## Finding a chosen maximum zone-centre phonon frequency without LO shift among crystals of three elements

Target: a maximum zone-centre phonon frequency without LO shift of 573.5 cm⁻¹, within 30.0 cm⁻¹, for one of 16 crystals of three elements. Calculations are done one at a time with r2SCAN in the unnamed plane-wave code. Earlier calculations give the volume per atom of each candidate:

```json
[
  {"candidate": "IrWGe2 (Heusler)", "volume per atom (Å³)": 14.57},
  {"candidate": "Ga4Sb3As (Amm2)", "volume per atom (Å³)": 27.31},
  {"candidate": "SrW2O6 (C2/m)", "volume per atom (Å³)": 14.01},
  {"candidate": "ZrTi2N3 (P-3m1)", "volume per atom (Å³)": 10.34},
  {"candidate": "Na4HgAs2 (R-3m)", "volume per atom (Å³)": 28.08},
  {"candidate": "MgCdS2 (I-42d)", "volume per atom (Å³)": 23.96},
  {"candidate": "MnCo5Pt2 (I4/mmm)", "volume per atom (Å³)": 12.60},
  {"candidate": "CsMgF3 (cubic perovskite)", "volume per atom (Å³)": 14.75},
  {"candidate": "HfPbO3 (R3m)", "volume per atom (Å³)": 14.40},
  {"candidate": "Al3BN4 (Cmc2_1)", "volume per atom (Å³)": 9.17},
  {"candidate": "GaAgO2 (R-3m)", "volume per atom (Å³)": 11.97},
  {"candidate": "CaMoO4 (I4_1/a)", "volume per atom (Å³)": 12.95},
  {"candidate": "Ga2In5As7 (R3m)", "volume per atom (Å³)": 26.87},
  {"candidate": "Ga3Sb2P (Imm2)", "volume per atom (Å³)": 25.67},
  {"candidate": "SrCeO3 (P3m1)", "volume per atom (Å³)": 15.34},
  {"candidate": "LiInS2 (Pna2_1)", "volume per atom (Å³)": 22.90}
]
```

For crystals of three elements, earlier results link a larger volume per atom with a lower maximum zone-centre phonon frequency without LO shift in most cases. Candidates are picked with this in mind.

1. Starting with MnCo5Pt2, the maximum zone-centre phonon frequency without LO shift comes out at 287.7 cm⁻¹.
2. The result lies below the target. The next candidate therefore has a smaller volume per atom: Al3BN4, at 9.17 Å³, which gives 877.3 cm⁻¹.
3. Drawing a straight line through the two latest points gives a volume per atom of roughly 10.94 Å³. ZrTi2N3, with 10.34 Å³, is nearest and yields 582.3 cm⁻¹.

This is the crystal that was looked for, so the search stops here.